Crystals that contain gallium screened by Young's modulus

This search goes through 13 crystals that contain gallium to find a Young's modulus of 232.89 GPa, within 5.00 GPa. One candidate is calculated at a time, using PET-OMat-S+D3(BJ) in UPET. Known values of the volume per atom, from earlier calculations, are listed for each candidate below.

| candidate | volume per atom (Å³) |
|---|---|
| Ga4In2Sb3As3 (P3m1) | 27.7 |
| Al2GaP2N (P3m1) | 16.8 |
| Ga4In3Sb7 (R3m) | 31.5 |
| GaTlSeS (P-6m2) | 25.9 |
| Ga3InTeSe3 (P3m1) | 27.0 |
| AlGaInAs3 (Pm) | 24.6 |
| Y2ScGaN4 (C2/m) | 12.5 |
| AlGaIn2P4 (P-4m2) | 22.7 |
| AlGa3Ag4Te4Se4 (C2) | 27.3 |
| AlGa2In3Se4S2 (Cm) | 25.9 |
| AlGa2P2N (Cm) | 16.8 |
| Al6GaP7 (I-4m2) | 20.2 |
| Ga5AsP4 (I-4) | 20.7 |

Earlier results for crystals that contain gallium show that those with a larger volume per atom mostly have a lower Young's modulus. This guides the choice of the next candidate.

For a start, GaTlSeS is taken. Its Young's modulus is 36.71 GPa. Too low. The search moves to a smaller volume per atom and takes Y2ScGaN4 (12.5 Å³). Its result is 233.66 GPa. That matches the target of 232.89 GPa, so this is the crystal sought. The search stops here.